Searching among crystals that contain tantalum for a given density

Which of 10 crystals that contain tantalum has a density of 6.483 g/cm³, to within 0.300 g/cm³? The density is calculated with PBE in the unnamed plane-wave code, one candidate at a time. Each candidate's mean atomic mass is available in advance, and the values are set out below.

| candidate | mean atomic mass (u) |
|---|---|
| TaNb5N6 (P-62m) | 60.79 |
| Ba2TaBiO6 (P4/mmm) | 76.06 |
| NaSr2Ta3O10 (P4/mmm) | 56.32 |
| TiTaNi2Si4 (P2/m) | 57.32 |
| TaAgO3 (C2/c) | 67.36 |
| TiTa3 (Fm-3m) | 147.68 |
| Ba2TaBiO6 (Pmm2) | 76.06 |
| Ta2Si3Ge (C2) | 86.46 |
| Ta2N (P-31m) | 125.30 |
| TaNb3P4 (Pm) | 72.95 |

In earlier results for crystals that contain tantalum, those with a higher mean atomic mass have mostly had a higher density, so we choose candidates with this in mind.

We begin with Ba2TaBiO6 (P4/mmm), and its density is found to be 7.765 g/cm³.

The result is above the target. The next candidate should have a lower mean atomic mass, and TaNb5N6, at 60.79 u, gives 9.225 g/cm³.

This result for TaNb5N6 runs against the rule of thumb, showing that other things besides the mean atomic mass matter. The search continues. Since the value is too high, we choose NaSr2Ta3O10, with a lower mean atomic mass of 56.32 u, and obtain 6.287 g/cm³.

So this is the crystal we were seeking, and no further candidates need be examined.